### CoRuSb2O6 (P4mm): setting the lattice parameter c by pressure

Using VASP 6.6.1 with rev-vdW-DF2, we look for the pressure at which the lattice parameter c of CoRuSb2O6 (P4mm) comes to 8.9492 Å, to within 0.0200 Å. Sampling is restricted to 0, 1, 2 and 4 GPa, with nothing in between.

With 0 GPa as the starting point, the value is 9.1559 Å. Next is 2 GPa, chosen because pressure usually shortens the lattice parameters and the value so far is too high. It gives 8.8886 Å. Between 0 GPa and 2 GPa the target is crossed. A run at 1 GPa, in between, gives 8.9497 Å. The target of 8.9492 Å is met within the tolerance, and the search is complete after three runs. Between the runs, an interpolation places exactly 8.9492 Å at about 1.01 GPa.